# Biaxial strain in the (111) plane needed for a chosen density in SrZrO3 (cubic perovskite)

For SrZrO3 (cubic perovskite), we look for the biaxial strain in the (111) plane that brings the density to 5.058 g/cm³, to within 0.009 g/cm³, using PBE calculations in VASP. Runs can be done only at 0, +1, +2 and +3 %, and at no other settings.

At 0 %, the first result is 5.176 g/cm³.

So far the result is too high, and stretching a crystal usually lowers its density. That points to +1 %, and the run there gives 5.115 g/cm³.

A linear estimate from the last two runs points to about +1.9 %. The closest setting we can use is +2 %, and it gives 5.054 g/cm³.

This is close enough to 5.058 g/cm³, and the search ends.